Search over pressure for a target effective electron mass of InB5N6 (P-62m)

We look for the pressure that brings the effective electron mass of InB5N6 (P-62m) to 0.399 mₑ, to within 0.004 mₑ, with r2SCAN+D3(BJ) calculations run in GPAW 26.7.0. No setting other than 0, 2, 4 and 6 GPa can be run.

At 6 GPa, the first result is 0.312 mₑ. Since the first run, at an extreme setting, came out too low, the search can only move in one direction. 4 GPa is next and yields 0.331 mₑ. The step was in the right direction but fell short. Continuing to 0 GPa gives 0.401 mₑ. The result is close enough to 0.399 mₑ, and the search ends here. By interpolation, the setting for exactly 0.399 mₑ is about 0.11 GPa.

For reference, the following table collects the runs described above in the order in which they were made.

| pressure (GPa) | electron mass (mₑ) |
|---|---|
| 6 | 0.312 |
| 4 | 0.331 |
| 0 | 0.401 |